The question was which of 13 crystals of two elements had a formation energy of -2.8055 eV/atom, within 0.1000 eV/atom. We calculated the formation energy one candidate at a time, with PBEsol+D3(BJ) in VASP 6.6.1.

Each candidate came with a known mean atomic mass, shown below.

```
candidate             mean atomic mass (u)
BeO (P4_2/mnm)                          13
SnC (P6_3mc)                            65
Ge7Pb (Pmm2)                            89
SiGe7 (Pmm2)                            67
SnC (wurtzite)                          65
CO2 (I-4m2)                             15
BeO (rock salt)                         13
CdCl2 (R-3m)                            61
InSe (rock salt)                        97
Mg2Ge (antifluorite)                    40
SnC (zinc blende)                       65
BeO (zinc blende)                       13
GeO2 (R32)                              35
```

For crystals of two elements, earlier data linked mean atomic mass and formation energy. A higher mean atomic mass mostly came with a higher formation energy. That guided which candidate we tried. A first calculation on CO2 gave a formation energy of -1.0664 eV/atom. The result was above the target. We chose BeO (P4_2/mnm), whose mean atomic mass was lower at 13 u. It gave -2.8361 eV/atom. This was the one. It met the target of -2.8055 eV/atom, and the search ended after two runs.